# A worked search through crystals of space group P6_3/mmc that contain selenium for a given density

The task is to find which of 13 crystals of space group P6_3/mmc that contain selenium has a density of 7.207 g/cm³, within 0.200 g/cm³. For this, the density of one candidate after another is calculated with r2SCAN+D3(BJ), using VASP.

For all candidates, the mean atomic mass is known in advance. It is given in the table below.

\begin{tabular}{lr}
\hline
candidate & mean atomic mass (u) \\
\hline
CdSe & 95.7 \\
RuSe2 & 86.3 \\
ZrSe2 & 83.1 \\
AlSe & 53.0 \\
CuSe & 71.3 \\
GaSe & 74.3 \\
TiSe2 & 68.6 \\
WSe2 & 113.9 \\
TaSe2 & 113.0 \\
InSe & 96.9 \\
GaInSe3 & 84.3 \\
MoSe2 & 84.6 \\
Mg2SbSe2 & 65.7 \\
\hline
\end{tabular}

The choice of candidates can be guided by earlier results for crystals of space group P6_3/mmc that contain selenium. In those, the density was mostly higher when the mean atomic mass was higher.

1. The search is started with WSe2. Its density comes out as 9.209 g/cm³.
2. The result lies above the target. For this reason RuSe2 is taken next, as its mean atomic mass is lower (86.3 u). A value of 7.075 g/cm³ is obtained.

With this crystal the target is reached, so no further candidates need to be calculated.